Finding the biaxial strain in the (001) plane that gives Mo2C (Pbcn) a target density

For Mo2C (Pbcn), I searched for the biaxial strain in the (001) plane that brings the density to 9.00 g/cm³ ± 0.02 g/cm³. All runs used PBE in VASP 6.6.1. In this setup, runs are possible only at 0, +1, +2 and +3 %.

I began with a run at +1 %, which gave 8.90 g/cm³. So far the result is too low. It is known that stretching a crystal usually lowers its density. On that basis I continued with 0 %, which gave 9.00 g/cm³. The result lies within the tolerance of the target, so no further runs are needed.